The task is to find the share of Hf replaced by Sc at which HfN (rock salt) has a maximum zone-centre vibration frequency of 504 cm⁻¹, within 1 cm⁻¹. Each trial is a PET-MAD-S 1.6 calculation in UPET. Runs are available at 0, 25, 50, 75 and 100 % only, so the answer must be sought among these settings.

A first calculation at 100 % yields 522 cm⁻¹. The opening run, at an extreme setting, gave too high a value. That leaves settings on a single side. Next is 50 %, with a result of 501 cm⁻¹. Since the target falls between the values found at 50 % and 100 %, we try 75 %, which sits between them, and obtain 505 cm⁻¹. This is within the tolerance, so the search stops here. To hit 504 cm⁻¹ exactly, interpolation between the runs points to a setting of about 68.8 %.